# How to find the biaxial strain in the (001) plane that gives Si2CN4 (Aea2) a wanted volume per atom

Here we search for the biaxial strain in the (001) plane that gives Si2CN4 (Aea2) a volume per atom of 13.8 Å³, with a tolerance of 0.1 Å³, by running PW91 calculations in SIESTA. Runs are available at -2.4, -1.2, 0, +1.2 and +2.4 % and at no other settings.

We start at -2.4 % and get 12.9 Å³. A value that is too low can be corrected with some basic physics: stretching a crystal usually gives it more volume. So we move to 0 %. This gives 13.5 Å³. Drawing a straight line through the last two results, we expect the target near +1.2 %. We run at +1.2 %, the closest setting we can use, and get 13.8 Å³. We are now close enough to the target of 13.8 Å³, and the search is complete after three runs.